## Which of the crystals that contain carbon reaches the wanted shear modulus?

Among 9 crystals that contain carbon, we look for a shear modulus of 195.57 GPa, within 7.00 GPa. One candidate at a time, LDA calculations in SIESTA 5.4.2 give the shear modulus.

Previous calculations supply the volume per atom for all candidates. We list them here.

| candidate | volume per atom (Å³) |
|---|---|
| TaC (zinc blende) | 13.48 |
| Si3C5 (P-43m) | 9.06 |
| GePbC2 (P-6m2) | 17.35 |
| TaSiC2 (R3m) | 11.96 |
| ZrMoCN (R3m) | 10.94 |
| TiC (zinc blende) | 12.62 |
| Nb4C3N (Pm-3m) | 10.77 |
| SnC (R-3m) | 16.30 |
| Ge2Pb3C (I-4m2) | 26.70 |

Among crystals that contain carbon, a larger volume per atom mostly goes with a lower shear modulus, according to earlier results. This guides which candidate we try.

We start with ZrMoCN, which gives 175.82 GPa.

This is too low, so we move to a crystal with a smaller volume per atom: Si3C5, with 9.06 Å³. It gives 227.18 GPa.

A straight line through the last two results puts the target at a volume per atom of about 10.22 Å³. Of the crystals left, Nb4C3N comes nearest, with 10.77 Å³. It gives 211.64 GPa.

This search finds no match. Going by the results and the rule that guides the search, the wanted volume per atom lies between 10.77 Å³ and 10.94 Å³. None of the candidates we have not yet tried fall in that window. The best result remains Nb4C3N's, at 211.64 GPa.